**A search over pressure for a target density in In2Te3 (R-3m)**

Aim of this experiment: find the pressure that brings the density of In2Te3 (R-3m) to 6.78 g/cm³ (tolerance 0.02 g/cm³). Method: r2SCAN+D3(BJ), as implemented in the unnamed plane-wave code. No settings other than 0, 0.5, 1 and 2 GPa can be used for a run.

The starting point is 0 GPa, with a result of 6.59 g/cm³. Known from physics: pressure raises the density. With the current value too low, the search moves to 0.5 GPa and obtains 6.69 g/cm³.

Drawing a straight line through the last two results, we expect the target near 0.95 GPa. The closest setting we can use is 1 GPa. It gives 6.78 g/cm³. That is close enough to the target, and no further run is needed.